# Finding the thickness of a film with (001) faces at which TiSi2 (Fddd) reaches a target work function

To find the thickness of a film with (001) faces that gives TiSi2 (Fddd) a work function of 4.228 eV (within 0.010 eV), I ran a series of LDA calculations in CP2K 2026.2. All structures used here come from an earlier relaxation with PBEsol. The set of settings is fixed at 4.3, 6.4, 8.5 and 10.6 Å, and runs outside that set are not possible.

The first run, at 10.6 Å, gives 3.922 eV. The first run used a setting at one end of the range, and its value came out too low. That leaves only the settings on one side, so the next run uses 8.5 Å. It gives 3.932 eV. That moved in the right direction but not far enough. Going further, to 6.4 Å, gives 4.036 eV. The result moved toward the target but did not reach it. A run further along, at 4.3 Å, gives 4.221 eV. This result is close enough to 4.228 eV, and the search ends after four runs.